## Finding the share of Pd replaced by Ir at which Pd (fcc) reaches a given bulk modulus

The target is a bulk modulus of 325 GPa for Pd (fcc), within 9 GPa, and the setting to find is the share of Pd replaced by Ir. The runs used PET-OMAD-S in UPET. The available settings for runs are 0, 25, 50, 75 and 100 %, and no others.

I started at 25 %, which gives 226 GPa.

This is below the target, and the direction is not yet known. A second run at 75 % gives 329 GPa.

That is close enough to 325 GPa, so no further runs are needed.